# Adjustment of pressure toward a set density for Al (fcc)

At which pressure does the density of Al (fcc) come to 2.88 g/cm³, within 0.02 g/cm³? This was answered with rSCAN calculations in GPAW. Runs were possible only at 0, 3, 6 and 12 GPa.

At 0 GPa, the first run gave 2.80 g/cm³. It is known that pressure raises the density. Because the current value was too low, 6 GPa was chosen next. It gave 2.97 g/cm³.

A linear estimate from the last two runs put the target near 2.8 GPa. The run at 3 GPa, the closest setting available, gave 2.89 g/cm³. This met the target: at 3 GPa the result was 2.89 g/cm³, after three runs.

All runs described above are listed below in the order in which they were made.

| pressure (GPa) | density (g/cm³) |
|---|---|
| 0 | 2.80 |
| 6 | 2.97 |
| 3 | 2.89 |